## Finding a target Fermi velocity among crystals that contain indium

Among 8 crystals that contain indium, the question is which has a Fermi velocity of 10.70 ×10⁵ m/s, within 0.30 ×10⁵ m/s. To answer it, candidates are calculated in turn with OFR2 in VASP.

Values of the mean nearest-neighbour distance for all candidates, known from earlier calculations, are given here.

```json
[
  {"candidate": "InCd2N (R-3m)", "mean nearest-neighbour distance (Å)": 2.529},
  {"candidate": "V2In (I4/mmm)", "mean nearest-neighbour distance (Å)": 2.616},
  {"candidate": "Mg2InN (R-3m)", "mean nearest-neighbour distance (Å)": 2.388},
  {"candidate": "InCuSn (half-Heusler)", "mean nearest-neighbour distance (Å)": 2.733},
  {"candidate": "InNiSn (half-Heusler)", "mean nearest-neighbour distance (Å)": 2.658},
  {"candidate": "MnInCo2 (Heusler)", "mean nearest-neighbour distance (Å)": 2.554},
  {"candidate": "InSb (C2/m)", "mean nearest-neighbour distance (Å)": 3.206},
  {"candidate": "InAg2Au (P4/mmm)", "mean nearest-neighbour distance (Å)": 2.887}
]
```

Earlier data on crystals that contain indium show a tendency that helps here. Those with a larger mean nearest-neighbour distance mostly also have a higher Fermi velocity, and the next candidate is chosen accordingly.

First calculated is V2In, and the result is 3.58 ×10⁵ m/s. The value is too low. A larger mean nearest-neighbour distance should help, so InSb (3.206 Å) is next. Its result is 11.32 ×10⁵ m/s. That is too high, so the next candidate has a smaller mean nearest-neighbour distance: InCuSn, with 2.733 Å. It gives 11.26 ×10⁵ m/s. Because this is too high, we try InNiSn, which has a smaller mean nearest-neighbour distance (2.658 Å), and obtain 9.49 ×10⁵ m/s. No crystal was found. Taken together, the computed values and the search rule indicate that the wanted mean nearest-neighbour distance lies between 2.658 Å and 2.733 Å. None of the candidates not yet computed falls there. Of the crystals computed, InCuSn came closest, with 11.26 ×10⁵ m/s.